Worked exercise: from a list of 11 crystals that contain ruthenium, identify one with a density of 4.90 g/cm³, give or take 0.40 g/cm³. The calculations use LAK in VASP 6.6.1 and are done one by one. The table lists the candidates together with their mean atomic masses, which are already known.

```
candidate,structure,mean atomic mass (u)
NiRu,CsCl type,79.9
NiRu3Si8,Pm-3m,48.9
RuP4,P2_1/c,45.0
Al8Pt3Ru5,Pm-3m,81.7
SrRu2PbO6,P4/mmm,59.3
Ru4BiP,P4mm,107.4
TaRuW2,F-43m,162.4
CoIrRuW,Pmmm,134.0
Ru4AsP,P4mm,85.0
TaNbRu2,P4/mmm,119.0
IrRu,R-3m,146.6
```

Previous results for crystals that contain ruthenium suggest that a higher mean atomic mass generally accompanies a higher density. The choice of candidate is guided by this.

For the first candidate, TaNbRu2, we obtain a density of 11.88 g/cm³. That is too high, so we turn to a crystal with a lower mean atomic mass: NiRu3Si8, whose mean atomic mass is 48.9 u. It gives 5.56 g/cm³. To bring the value down, we move to RuP4, whose mean atomic mass of 45.0 u is lower. Its result is 4.67 g/cm³. RuP4 meets the target with 4.67 g/cm³, after three runs.